**Search over biaxial strain in the (0001) plane for a target density of SrMg2N2 (P-3m1)**

The question here is at which biaxial strain in the (0001) plane the density of SrMg2N2 (P-3m1) comes within 0.01 g/cm³ of 3.85 g/cm³. I answered it with r2SCAN calculations in VASP. I can only run the calculation at the following settings: -0.8, 0, +0.8 and +1.6 %.

I started at 0 %, which gives 3.81 g/cm³.

The current value is too low. From physics, stretching a crystal usually lowers its density. The next setting is therefore -0.8 %, and there the value is 3.85 g/cm³. With this result the search is finished, after two runs in total.